The target is a longitudinal speed of sound of 5.0 km/s for HfNiSn (half-Heusler), within 0.1 km/s, and the variable to adjust is the share of Hf replaced by Zr. Each run was a calculation with PET-OMAD-S in UPET. For this part of the report, the only settings that could be modelled were 0, 25, 50, 75 and 100 %.

The first run, at 0 %, gives 4.5 km/s. The first run used the setting at one end of the available range, and the value it gave was too low. This meant that only the settings on one side of it were left to try, so the next run used 25 %, which gave 4.7 km/s.

The value moved towards the target without reaching it, so 50 % was tried next and gives 4.8 km/s. The change was in the right direction but too small, so a run was made further along at 75 %, giving 5.0 km/s. This is within the tolerance, so the search ended here.